Determination of the pressure at which Sr2ZrSnO6 (Amm2) attains a prescribed lattice parameter b

The task is to find the pressure at which the lattice parameter b of Sr2ZrSnO6 (Amm2) reaches 5.8090 Å, within 0.0090 Å. This is answered by calculations with PBE in VASP 6.6.1. The settings for which runs can be made are limited to 0, 2, 4 and 8 GPa. Values between or beyond these cannot be calculated.

The initial calculation at 4 GPa yields 5.8264 Å.

The current value is too high. It is known that pressure usually shortens the lattice parameters, so the search continues with 8 GPa, which yields 5.7813 Å. Neither 4 GPa nor 8 GPa gives a result within the tolerance, although the target of 5.8090 Å lies between them and they are neighbours among the available settings. The nearer one is 4 GPa, with 5.8264 Å. By linear interpolation, the target would be reached at about 5.5 GPa.